**A search over crystals that contain oxygen for a chosen value of mean nearest-neighbour distance**

Which of 8 crystals that contain oxygen has a mean nearest-neighbour distance of 2.1221 Å, to within 0.0100 Å? We calculate the mean nearest-neighbour distance with PBE in CP2K, one candidate at a time. The table below lists the mean atomic mass of each candidate, which is already known.

| candidate | structure | mean atomic mass (u) |
|---|---|---|
| SrHfAl2O6 | R32 | 42 |
| SrCaTa2O6 | P4/mmm | 59 |
| MgGeSn2O6 | R3 | 43 |
| BaMgZrHfO6 | Pmmm | 53 |
| W2TeO9 | Cmmm | 53 |
| HfTi2Pb3O9 | P-3m1 | 69 |
| InBiO3 | R32 | 74 |
| ScTaO4 | C2/m | 48 |

For crystals that contain oxygen, earlier results suggest that mean atomic mass and mean nearest-neighbour distance mostly rise together. A candidate with a higher mean atomic mass is therefore likely to have a larger mean nearest-neighbour distance, and we choose accordingly. Our first candidate, W2TeO9, has a mean nearest-neighbour distance of 1.9088 Å. We fall short of the target, so the next candidate is HfTi2Pb3O9, with a higher mean atomic mass of 69 u. Its result is 2.1268 Å. This crystal meets the requirement, which completes the search.